Here I looked for the pressure that gives K2Se (antifluorite) a band gap of 3.35 eV, allowing a deviation of 0.02 eV. All runs used HSE06 in PySCF 2.15.1. For the crystal structures, a relaxation with another method, PBEsol, was done first. Since the calculations can only be done at 0, 1, 2 and 4 GPa, the question really comes down to which of these settings gets closest.

A first run at 0 GPa gives 2.99 eV. Starting at an extreme setting has a useful consequence here: the value was too low, so every remaining candidate lies on the same side. The next run used 2 GPa and returned 3.21 eV. A straight line through the last two runs reaches the target at about 3.3 GPa. The nearest setting available is 4 GPa, which gives 3.36 eV. That is close enough to 3.35 eV, so no further runs were needed.